Finding the pressure at which Be (hcp) reaches a target basal-plane product of resistivity and mean free path

Exercise: at which pressure does the basal-plane product of resistivity and mean free path of Be (hcp) reach 17.03 ×10⁻¹⁶ Ω m², within 0.05 ×10⁻¹⁶ Ω m²? Calculations with PBEsol in VASP answer this. The search is restricted to 0, 4, 8, 12 and 16 GPa, since no other settings can be run.

Start at 12 GPa: the result is 16.33 ×10⁻¹⁶ Ω m².

One run below the target fixes no direction, so a second is made at 4 GPa, giving 16.73 ×10⁻¹⁶ Ω m².

A straight line through the last two runs reaches the target at about -2.0 GPa. The nearest available setting is 0 GPa, which gives 17.05 ×10⁻¹⁶ Ω m².

This is within the tolerance, and the search stops here, after three runs.

For reference, all runs of this exercise are tabulated below in the order performed.

<table>
<tr><th>pressure (GPa)</th><th>basal-plane product of resistivity and mean free path (×10⁻¹⁶ Ω m²)</th></tr>
<tr><td>12</td><td>16.33</td></tr>
<tr><td>4</td><td>16.73</td></tr>
<tr><td>0</td><td>17.05</td></tr>
</table>